Picking a crystal by its minimum direct gap: a look at crystals of two elements

Which of 15 crystals of two elements has a minimum direct gap of 2.8 eV, within 0.2 eV? To find out, we calculate the minimum direct gap with HSE03 in VASP, one candidate at a time. For the geometry, an earlier relaxation with r2SCAN+D3(BJ) was used. The table below gives the mean atomic mass, which is known for all candidates:

| candidate | mean atomic mass (u) |
|---|---|
| ZnSe (zinc blende) | 72.18 |
| BeS (NiAs type) | 20.54 |
| ZnSe (P4/nmm) | 72.18 |
| PtO2 (CdI2 type) | 75.69 |
| Tl2O (R-3m) | 141.59 |
| ZrSe2 (P2_1/c) | 83.06 |
| BeS (wurtzite) | 20.54 |
| MgI2 (CdI2 type) | 92.70 |
| CuI (P3m1) | 95.22 |
| BeCl2 (Ibam) | 26.64 |
| BeS (zinc blende) | 20.54 |
| ZnSe (wurtzite) | 72.18 |
| BeS (P-3m1) | 20.54 |
| ZrSe2 (I4_1/amd) | 83.06 |
| MgSe2 (Pa-3) | 60.75 |

Among crystals of two elements, a higher mean atomic mass has mostly gone together with a smaller minimum direct gap in earlier results. That helps decide which candidate to try.

The search begins with BeCl2, giving 7.9 eV. That is too high, so the next pick has a higher mean atomic mass: CuI, at 95.22 u. It gives 2.7 eV. So this is the crystal we set out to find, and it took two runs to get there.